The search concerns Zr3As4 (I-43d): which strain along [001] under uniaxial stress gives a density of 7.27 g/cm³, within 0.01 g/cm³? It is carried out with PBEsol in VASP. The available settings are limited to -2.4, -1.6, -0.8 and 0 %.

At 0 %, the first result is 7.22 g/cm³. The value so far is too low. Since stretching a crystal usually lowers its density, -1.6 % was run next. It gave 7.27 g/cm³. With 7.27 g/cm³ at -1.6 %, the target of 7.27 g/cm³ is reached. Total: two runs.